## Finding the pressure at which NbSnPbC (P3m1) reaches a target lattice parameter a

This section determines which pressure brings the lattice parameter a of NbSnPbC (P3m1) to 3.39 Å within 0.01 Å, using PET-MAD-S 1.6 in UPET. Calculations are available only at 0, 1, 2 and 3 GPa.

At 0 GPa, the starting point, the value is 3.43 Å.

It is known that pressure usually shortens the lattice parameters. Given a result that is too high, the search continued with 1 GPa, which gave 3.42 Å.

The direction was right, but the step fell short, so the search proceeds to 2 GPa. The result is 3.41 Å.

The result approached the target but did not reach it. A further step to 3 GPa gives 3.39 Å.

With this result inside the tolerance, the search is complete.

The table that follows gives each run from the preceding description in chronological order.

```
pressure (GPa)  a (Å)
0                3.43
1                3.42
2                3.41
3                3.39
```